## Search for a target band gap in a set of crystals that contain antimony

This brief records a search among 11 crystals that contain antimony for a band gap of 1.42 eV (tolerance 0.07 eV). Each candidate is calculated in turn with VASP at the PBEsol level.

The formation energy of each candidate is known from earlier calculations and is listed below.

| candidate | structure | formation energy (eV/atom) |
|---|---|---|
| ScPtSb | half-Heusler | -1.191 |
| Cs2LiSbI6 | Fm-3m | -1.197 |
| AlGaIn2SbAs3 | Amm2 | -0.203 |
| InAu2Sb | P-6m2 | -0.166 |
| SnSbO4 | I-4m2 | -1.487 |
| AlSbO3 | R3m | -2.195 |
| GaIn2SbP2 | Imm2 | -0.186 |
| In4SbAs3 | Pc | -0.152 |
| In5Sb4As | R3m | -0.086 |
| Al2BiSb | P-4m2 | 0.001 |
| TaIn2SbO8 | Cm | -1.878 |

Among crystals that contain antimony, a higher formation energy has in earlier results mostly gone together with a smaller band gap. The search makes use of this tendency.

For the first candidate, SnSbO4, the band gap comes out as 0.00 eV. The result is too low, so a crystal with a lower formation energy is taken next: AlSbO3, with a formation energy of -2.195 eV/atom. It gives 2.91 eV. A straight line through the last two results puts the target at a formation energy of about -1.832 eV/atom. Of the remaining candidates, TaIn2SbO8 comes closest (-1.878 eV/atom), and it gives 1.44 eV. Since the value is sufficiently close to the target of 1.42 eV, this is the crystal that was being looked for. The search required three runs.